### The lattice parameter a of PtWSe4 (P2/m) as a function of the pressure

Using VASP with rev-vdW-DF2, we search for the pressure at which the lattice parameter a of PtWSe4 (P2/m) equals 5.281 Å to within 0.010 Å. The settings open to us are limited to 0, 1, 2 and 4 GPa, so only these can be considered.

At 0 GPa, the first calculation yields 5.554 Å. The result is too high. Physics helps with the next choice here: pressure usually shortens the lattice parameters. Following this, we move to 1 GPa, which gives 5.456 Å.

A straight line through the last two runs reaches the target at about 2.8 GPa. The nearest setting available is 2 GPa, which gives 5.383 Å. Fitting a straight line to the last two points, we expect the target at roughly 3.4 GPa. The closest available choice, 4 GPa, yields 5.278 Å. That lies close enough to the target of 5.281 Å, and the search is complete after four runs.